Calculations with PBEsol in VASP 6.6.1, done for one candidate at a time, are used to find which of 12 crystals of four elements has a transverse speed of sound of 1.5 km/s, within 0.1 km/s.

For each candidate, the table gives the known mean atomic mass.

| candidate | mean atomic mass (u) |
|---|---|
| Al2In2SbP3 (Amm2) | 62.3 |
| LiMg2AlSe4 (I-42m) | 49.8 |
| Al2InSbAs2 (I-4m2) | 73.4 |
| Ca3La3CdPb (R-3m) | 107.1 |
| Mg4AsBr3Cl2 (P-62m) | 48.3 |
| Cd2HgTe2Se (I-4m2) | 126.6 |
| SnPb4Se3S2 (R-3m) | 124.9 |
| YCuTeO (Pmm2) | 74.0 |
| Mg2HfSnO6 (R3) | 44.2 |
| Ca12SiSn3O4 (Im-3m) | 46.5 |
| K2NaScF6 (Fm-3m) | 26.0 |
| LiZnAlF6 (P312) | 23.7 |

Since earlier results for crystals of four elements show a lower transverse speed of sound mostly where the mean atomic mass is higher, the candidates are chosen with this in mind.

Starting with Mg2HfSnO6, the calculation gives 3.8 km/s.

Too high. Moving to a higher mean atomic mass, the next choice is Cd2HgTe2Se (126.6 u), which yields 1.5 km/s.

The target of 1.5 km/s is met within the tolerance by this crystal, and no further candidates are needed.